For 10 crystals that contain silicon, a density of 2.5 g/cm³ is sought, within 0.3 g/cm³. One candidate at a time is calculated, using LDA in VASP 6.6.1.

The mean atomic mass is already known for each candidate. It is listed below.

| candidate | structure | mean atomic mass (u) |
|---|---|---|
| TaSi2 | P6_422 | 79.04 |
| YbSi2 | P6/mmm | 76.41 |
| HfSiO4 | I4_1/amd | 45.10 |
| Cu2HgSiSe4 | Pmn2_1 | 83.96 |
| SiO2 | I4_122 | 20.03 |
| TiSi2 | Cmcm | 34.68 |
| SiGe | wurtzite | 50.36 |
| Si7C | Cm | 26.08 |
| TaSi2 | P6_222 | 79.04 |
| CoSi2 | fluorite | 38.37 |

Earlier results for crystals that contain silicon show that those with a higher mean atomic mass mostly have a higher density. This is used to guide the choice.

1. First, TaSi2 (P6_222) is calculated. The result is 9.3 g/cm³.
2. The value is too high. The next candidate, SiO2, has a lower mean atomic mass (20.03 u). For it, 2.3 g/cm³ is obtained.

This crystal is accordingly the one looked for, and no further crystals are examined.